## Locating a target maximum zone-centre phonon frequency without LO shift for MoS2 (single layer) by varying the biaxial strain in its plane

For MoS2 (single layer), the aim is a maximum zone-centre phonon frequency without LO shift of 467.08 cm⁻¹, within 0.90 cm⁻¹, and the quantity to be varied is the biaxial strain in its plane. The calculations were carried out at the LDA level in CP2K. Calculations are, however, available only at 0, +1.2, +2.4 and +3.6 %, so the answer must be drawn from these settings alone.

Starting at +1.2 %, one obtains 472.75 cm⁻¹.

The value exceeds the target. Since one run alone does not reveal the direction of change, a further calculation is performed at 0 %, yielding 478.40 cm⁻¹.

Drawing a straight line through the two most recent results, one expects the target at roughly +2.4 %. At +2.4 %, the nearest available setting, the value is 466.52 cm⁻¹.

The result lies within the tolerance, so no further runs are needed.